### How the phonon-limited electron mobility at 300 K normal to the strained plane of SnO2 (rutile) depends on biaxial strain in the (100) plane

I ran r2SCAN in VASP to find the biaxial strain in the (100) plane at which SnO2 (rutile) reaches a phonon-limited electron mobility at 300 K normal to the strained plane of 347.9 cm²/(V s). The tolerance was 2.0 cm²/(V s). For the mobility, the bands were fitted to HSE06 in VASP, and the electron–phonon couplings come from a GGA in Quantum ESPRESSO. The runs are limited to -1, 0, +1 and +2 %.

At 0 %, the first result is 330.1 cm²/(V s). The result falls short of the target. One run can't tell me which way to move, so I tried -1 % as well. It came out at 313.4 cm²/(V s). A linear estimate through the last two runs points to about +1.1 %. +1 % is the nearest setting available, and it gives 333.7 cm²/(V s). A straight line through the last two runs reaches the target at about +2.4 %. The nearest available setting is +2 %, which gives 348.0 cm²/(V s). That result meets the target within the tolerance. No further runs are needed.

The table below lists every run in the order it was done.

| strain (%) | phonon-limited electron mobility at 300 K normal to the strained plane (cm²/(V s)) |
|---|---|
| 0 | 330.1 |
| -1 | 313.4 |
| 1 | 333.7 |
| 2 | 348.0 |